The question is which of 12 crystals of space group P4/mmm has a formation energy equal to -1.0639 eV/atom to within 0.0400 eV/atom. Candidates are calculated one after another with PBEsol, using the unnamed code.

The candidates and their mean nearest-neighbour distance, as obtained in earlier calculations:

```
candidate  mean nearest-neighbour distance (Å)
NbZnAu6                                  2.786
HfMoSi4                                  2.627
NbAlRh2                                  2.616
Rh2WMo                                   2.720
Ba2ScNbO6                                2.161
Al2PtRh                                  2.606
Al5RhW2                                  2.690
PdRuSi2                                  2.551
NbWGe4                                   2.713
CaCuS2                                   2.440
MnGa                                     2.567
V2AlFe3                                  2.426
```

Selection rule, valid for crystals of space group P4/mmm: a larger mean nearest-neighbour distance mostly indicates a higher formation energy, according to earlier results.

The search begins with NbWGe4, which gives -0.2145 eV/atom. To lower the result, PdRuSi2 is chosen, whose mean nearest-neighbour distance is smaller (2.551 Å). Its value is -0.4802 eV/atom. Linear estimate: target at mean nearest-neighbour distance ≈ 2.195 Å. Nearest remaining candidate: Ba2ScNbO6, mean nearest-neighbour distance 2.161 Å. Result: -3.1743 eV/atom. The two most recent results, on a straight line, reach the target at a mean nearest-neighbour distance of approximately 2.467 Å. Calculated next: CaCuS2 (2.440 Å), with -1.0504 eV/atom. This is the crystal that was looked for. No further candidates are examined.